The task is to find the biaxial strain in the (001) plane at which NaMgAs (P4/nmm) has a band gap of 0.979 eV, to within 0.005 eV. The band gap is calculated with PBEsol in VASP 6.6.1. Runs are possible at -2, -1, 0, +1 and +2 % and at no other setting.

At −1 %, the first calculation gives 1.029 eV. The first result exceeds the target. A second point is needed to see the direction, so we calculate at −2 % and get 1.044 eV. From a straight line through the two latest points, the target should be near +2.3 %. At +2 %, the nearest possible setting, we get 0.952 eV. The linear estimate from the last two runs is about +0.8 %. The closest setting we can use is +1 %, and there the result is 0.982 eV. This is within the tolerance of the target, so the search ends here.